**Locating a desired elastic constant C44 among crystals of the Cu3Au type**

Here the aim was an elastic constant C44 of 76.3 GPa, within 6.0 GPa, among 13 crystals of the Cu3Au type. Each candidate was calculated in turn at the PET-MAD-S 1.6 level in UPET 0.3.1.

Earlier calculations provide the formation energy for every candidate, as given below.

| candidate | formation energy (eV/atom) |
|---|---|
| HfIr3 | -0.8454 |
| InPt3 | -0.4396 |
| AlPt3 | -0.7261 |
| Pt3Sn | -0.3885 |
| CdPt3 | -0.2434 |
| ZnPt3 | -0.3799 |
| ZrIn3 | -0.3104 |
| Mg3Sn | -0.1516 |
| GaPt3 | -0.4655 |
| ZrCd3 | -0.1447 |
| NbRh3 | -0.5803 |
| AgSn3 | 0.2236 |
| Cu3Pd | -0.1038 |

The choice of the next candidate was based on earlier results for crystals of the Cu3Au type, in which a higher formation energy mostly accompanies a lower elastic constant C44.

The first candidate, NbRh3, gives an elastic constant C44 of 167.4 GPa. With the value above the target, we turned to ZrCd3, whose formation energy is higher at -0.1447 eV/atom, giving 48.0 GPa. Following the linear estimate of about -0.2479 eV/atom for the formation energy, the next candidate was CdPt3 (-0.2434 eV/atom), which yields 68.6 GPa. From the last two results, a straight line meets the target at a formation energy of roughly -0.2803 eV/atom. Among those left, ZrIn3 is nearest with -0.3104 eV/atom, and its result is 28.0 GPa. This step, to ZrIn3, went against the rule of thumb, indicating that the formation energy alone does not decide. The search was continued. Next, GaPt3 was chosen for its lower formation energy of -0.4655 eV/atom, since the previous value was too low. It yields 85.5 GPa. Assuming a linear relation between the last two points, the target corresponds to a formation energy of roughly -0.4407 eV/atom. Among the candidates left, InPt3 is closest at -0.4396 eV/atom, and it yields 78.2 GPa. Since its value matches the target of 76.3 GPa within the tolerance, this crystal is the one that was looked for.